The question was which of 14 crystals that contain cadmium had a Young's modulus of 26.08 GPa, within 1.00 GPa. The Young's modulus was calculated for one candidate at a time with PET-OMat-S+D3(BJ) in UPET 0.3.1.

Before the search, the volume per atom of every candidate was available from earlier work, and these values were tabulated as follows.

```
candidate           volume per atom (Å³)
CdSCl (P2_1/m)                    22.305
Cd3TeSeS (P3m1)                   29.363
Cd4HgTeSe4 (Cm)                   29.989
Cd2AsI (R3m)                      33.043
Cd2Ge2AsP3 (C2)                   22.954
RbCdP (P4/nmm)                    26.764
Cd2As3P (C2)                      24.083
ZnCd5SeS5 (Cm)                    24.721
CdTe (wurtzite)                   34.714
Zn3CdCl8 (R-3m)                   22.300
CdTe (zinc blende)                34.732
Cd3HgTeSe2S (Cm)                  29.360
ZnCdTe2 (P3m1)                    31.387
CdP2 (I4_122)                     21.955
```

Among crystals that contain cadmium, earlier results had shown that a larger volume per atom was mostly accompanied by a lower Young's modulus. I used this to choose the next candidate.

1. The first candidate was Cd2As3P, whose Young's modulus came out as 48.53 GPa.
2. The result was too high. A candidate with a larger volume per atom was therefore chosen, Cd4HgTeSe4 at 29.989 Å³, and it gave 36.00 GPa.
3. The last two results, joined by a straight line, pointed to a volume per atom of about 34.665 Å³. The nearest remaining candidate, CdTe (wurtzite) with 34.714 Å³, gave 33.33 GPa.
4. The value exceeded the target, and CdTe (zinc blende), whose volume per atom of 34.732 Å³ was larger, was calculated next. It gave 26.58 GPa.

It was thus the crystal the search had aimed at, and no further candidates were examined.